Using MACE-MPA-0 in MACE, we go through 9 crystals that contain tellurium one at a time, looking for a density of 9.366 g/cm³ within 0.100 g/cm³. We start from the known mean atomic mass of each candidate:

| candidate | structure | mean atomic mass (u) |
|---|---|---|
| Si3TeO8 | C2 | 28.3 |
| Ge4PbTe2Se3 | I4mm | 99.0 |
| SrMgTe2 | R-3m | 91.8 |
| ScCuTe2 | P3m1 | 90.9 |
| Y2Te2S | P-6m2 | 93.0 |
| CdPb2Te3 | P-3m1 | 151.6 |
| Hg2TeSe | R-3m | 151.9 |
| P2TeO2 | I4/mmm | 44.3 |
| NbTeS | F-43m | 84.2 |

Among crystals that contain tellurium, a higher mean atomic mass mostly goes with a higher density, according to earlier results. That helps us pick the next candidate. Starting with Ge4PbTe2Se3, we get 6.083 g/cm³. Too low, so we move to a higher mean atomic mass and try Hg2TeSe (151.9 u), which gives 9.318 g/cm³. That is within the tolerance, so the search is over.